# Looking through crystals of space group P3m1 that contain sulfur for a given band gap

Which of 12 crystals of space group P3m1 that contain sulfur has a band gap of 2.5 eV, within 0.1 eV? We calculate the band gap for one candidate at a time with G0W0@PBE in ABINIT 10.8.3. Before these calculations, the structures were relaxed with a different method, PBEsol. Each candidate comes with a known mean atomic mass, as listed below.

\begin{tabular}{lr}
\hline
candidate & mean atomic mass (u) \\
\hline
ZnCd2S3 & 64.40 \\
Zn3SeS2 & 56.54 \\
MgPb2SeS2 & 96.97 \\
Mg3Te2S & 60.03 \\
MgCd2S3 & 57.55 \\
Zn2SeS & 60.45 \\
Sc2CS & 33.50 \\
Zn3Te2S & 80.57 \\
ZnHgS2 & 82.52 \\
MgHg2S3 & 86.94 \\
MgZn2S3 & 41.87 \\
MgZnHgS3 & 64.41 \\
\hline
\end{tabular}

Previous results for crystals of space group P3m1 that contain sulfur point to a simple trend, in which those with a higher mean atomic mass mostly have a smaller band gap. The choice of candidates follows this trend. For the first candidate, MgZnHgS3, the calculation gives 1.6 eV. The value is too low. MgZn2S3 has a lower mean atomic mass, namely 41.87 u, so it comes next, giving 3.6 eV. From the last two results, a straight line reaches the target at a mean atomic mass of about 54.27 u. We take Zn3SeS2 (56.54 u), the nearest remaining candidate, and get 2.4 eV. Its value matches the target of 2.5 eV within the tolerance, so this is the crystal the search was meant to find.